I wanted to find the biaxial strain in the (0001) plane at which Re (hcp) had a maximum zone-centre phonon frequency without LO shift of 124.6 cm⁻¹, to within 1.0 cm⁻¹, and ran r2SCAN calculations in the unnamed plane-wave code to find it. Only the settings -2.4, -1.2, 0, +1.2 and +2.4 % were available for runs, so I could not check anything in between.

My first run was at 0 %. It gave 117.1 cm⁻¹. The result fell short of the target, and I did not yet know which way to go, so I ran +2.4 % next to find out. It gave 103.2 cm⁻¹. A linear estimate from the previous two points gave about -1.3 %. I ran the nearest available setting, -1.2 %, which gave 124.1 cm⁻¹. The result was within the tolerance, which ended the search after three runs.